**Search among films that contain zinc for a target surface energy**

Candidates: 12 films that contain zinc. Target: a surface energy of 0.51 J/m², within 0.02 J/m². Method r2SCAN, code VASP, one candidate per run. From earlier calculations, the mean nearest-neighbour distance values are as follows.

| candidate | crystal structure | film | mean nearest-neighbour distance (Å) |
|---|---|---|---|
| Zn2BeSeS2(11-20) | P3m1 | 3.7 Å | 2.157 |
| Zn5Te4Se(010) | Cm | 6.4 Å | 2.526 |
| ZnAsS(010) | Pnma | 5.5 Å | 2.334 |
| Zn3SO2(110) | Cmc2_1 | 5.1 Å | 1.970 |
| ZnCd4Te5(11-20) | R3m | 9.1 Å | 2.738 |
| KZnP(11-20) | P6_3/mmc | 8.1 Å | 2.551 |
| Sr4MgZnN4(100) | Cmmm | 8.1 Å | 2.164 |
| Mg5ZnO6(010) | Cmmm | 12.7 Å | 2.092 |
| Zn4HgTe5(11-20) | R3m | 4.4 Å | 2.591 |
| ZnHgSe2(11-20) | R3m | 4.1 Å | 2.437 |
| ZnHgTeSe(11-20) | P3m1 | 10.8 Å | 2.524 |
| ZnSe(10-10) | wurtzite | 10.5 Å | 2.398 |

Among films that contain zinc, a larger mean nearest-neighbour distance mostly goes with a lower surface energy, according to earlier results. The search uses this. The first candidate is ZnHgTeSe(11-20), with a calculated surface energy of 0.21 J/m². To bring the value up, Sr4MgZnN4(100) is taken next, with a smaller mean nearest-neighbour distance of 2.164 Å. It gives 0.55 J/m². The result exceeds the target. Next is a crystal with a larger mean nearest-neighbour distance, ZnAsS(010) (2.334 Å), which gives 0.51 J/m². This is the crystal that was looked for, after three runs.